# Finding a target band gap among crystals that contain arsenic

My aim was to find a crystal among 10 crystals that contain arsenic with a band gap of 1.7 eV, allowing a deviation of 0.1 eV. Each candidate was calculated separately with r2SCAN in GPAW 26.7.0. Before these calculations, I had relaxed the crystal structures with PBEsol. Since the mean atomic mass was already available for all candidates, I collected it in this table.

| candidate | structure | mean atomic mass (u) |
|---|---|---|
| Ga2In4As3P3 | Cm | 76.37 |
| Ga3In3AsP5 | Cm | 65.29 |
| Ga3InAsP3 | P3m1 | 61.48 |
| Al7As3P4 | Cm | 38.40 |
| SiAsPO7 | P2_1 | 24.60 |
| AlIn2As3 | P-3m1 | 80.23 |
| YScAs2 | P4/mmm | 70.93 |
| Ga2SbAs | P-4m2 | 84.03 |
| Al2B2AsP3 | Amm2 | 30.43 |
| AlBBiAs | P3m1 | 80.42 |

Since earlier results for crystals that contain arsenic show that a higher mean atomic mass mostly means a smaller band gap, I used the mean atomic mass to decide where to look next. For SiAsPO7, the first candidate, I got a band gap of 4.0 eV. The value was too high. I therefore picked Ga3In3AsP5, with a higher mean atomic mass of 65.29 u, and got 0.9 eV. From a linear estimate based on the last two results, the target should lie near a mean atomic mass of 54.79 u. The closest remaining candidate was Ga3InAsP3, at 61.48 u, which gave 1.1 eV. The value was too low. I therefore picked Al7As3P4, with a lower mean atomic mass of 38.40 u, and got 1.8 eV. This crystal matches the target of 1.7 eV within the tolerance, which ended my search.